The question in this section is which of 11 crystals that contain palladium has a density of 5.6 g/cm³, to within 0.2 g/cm³. The density was calculated one candidate at a time with PBE in VASP 6.6.1. The table below gives the mean atomic mass of every candidate, which was known beforehand.

| candidate | mean atomic mass (u) |
|---|---|
| Rb2Pd3Te4 (Fddd) | 111 |
| PdIr (R-3m) | 149 |
| Co3Pd (Cmmm) | 71 |
| Cu2AgAu2PdSn2 (Pm) | 122 |
| NiPd (P4/nmm) | 83 |
| Pd3Ge (Cu3Au type) | 98 |
| HgPdPb4 (I422) | 189 |
| NiPdGe (P3m1) | 79 |
| EuPd2As2 (P4/mmm) | 103 |
| Co2Pd (CdI2 type) | 75 |
| PdIrGe (P-62m) | 124 |

The choice of candidates was guided by earlier results for crystals that contain palladium, in which a higher mean atomic mass is mostly accompanied by a higher density.

The calculation for HgPdPb4, the first candidate, gives 11.6 g/cm³. The value is above the target, so the next candidate has a lower mean atomic mass. This is Rb2Pd3Te4 (111 u), which gives 5.6 g/cm³. The result is within the tolerance of the target, which means this is the crystal being looked for. The search took two runs.